Which of 9 crystals of three elements has a maximum zone-centre phonon frequency without LO shift of 551.85 cm⁻¹, within 20.00 cm⁻¹? Candidates are calculated one at a time with r2SCAN+D4 using the unnamed plane-wave code.

Previously calculated values of the mean nearest-neighbour distance are shown below. Each row is one candidate.

| candidate | structure | mean nearest-neighbour distance (Å) |
|---|---|---|
| Hg5TeSe4 | I-4m2 | 2.689 |
| SrZn2O3 | Immm | 2.098 |
| Ga2BP3 | Imm2 | 2.106 |
| CdHg3Te4 | P-4m2 | 2.831 |
| SrCa2O3 | Immm | 2.326 |
| Ga3InAs4 | P-43m | 2.478 |
| RbZnF3 | cubic perovskite | 2.219 |
| In2SeS | P-6m2 | 2.584 |
| Al3BN4 | P-43m | 1.736 |

Earlier results for crystals of three elements show a trend. Those with a larger mean nearest-neighbour distance mostly have a lower maximum zone-centre phonon frequency without LO shift. This trend guides the choice of candidates.

The first crystal tried is CdHg3Te4, with a maximum zone-centre phonon frequency without LO shift of 145.95 cm⁻¹. This lies below the target. Next is SrCa2O3, whose mean nearest-neighbour distance is smaller, at 2.326 Å. Its result is 544.20 cm⁻¹. The search is complete after two runs. This crystal meets the target.